The Poisson's ratio of NaF (rock salt) is calculated at several values of share of F replaced by Br with PBE in GPAW 26.7.0, until it reaches 0.243 to within 0.001. The settings open to calculation are limited to 0, 25, 50, 75 and 100 %.

Starting at 75 %, the result is 0.255. The value is above the target. One run alone does not indicate the direction, so a second is made at 50 %, giving 0.250. A linear estimate from the last two runs puts the target at roughly 15 %. The closest setting available is 25 %, and it gives 0.244. The result is within the tolerance, and no further runs are needed.